We search for the pressure that gives ZrSnS4 (P-4m2) a density of 4.364 g/cm³ within 0.010 g/cm³. The density is calculated with PET-OMat-S in UPET 0.3.1. Only the settings 0, 1, 2 and 4 GPa are available for calculation.

At 1 GPa, the first run yields 4.300 g/cm³. The search has so far given a value that is too low. We used the fact that pressure raises the density to choose the next setting. That setting is 2 GPa. The result is 4.361 g/cm³. The target is met within the tolerance. The search ends with this run.